The task in this exercise is to find the biaxial strain in the (0001) plane that brings the mean nearest-neighbour distance of CoAg3 (P-6m2) to 2.7248 Å, to within 0.0005 Å, using EAM as implemented in LAMMPS. Calculations are available only at the following settings: -2, -1, 0, +1 and +2 %.

At -1 %, the first result is 2.7188 Å.

Recall that stretching a crystal usually moves its atoms apart. The value so far being too low, the next run takes 0 %, and the result is 2.7209 Å.

Drawing a straight line through the last two points gives an estimate of about +1.9 %. We run the nearest setting, +2 %, and get 2.7257 Å.

Since the target falls between the values at 0 % and +2 %, the next run is at +1 %, between the two. The result is 2.7233 Å.

Between the neighbouring settings +1 % and +2 % lies the target, 2.7248 Å, but neither result is within the tolerance. The search therefore ends without a match. The closest is +2 %, giving 2.7257 Å. Interpolating in a straight line gives about +1.6 %.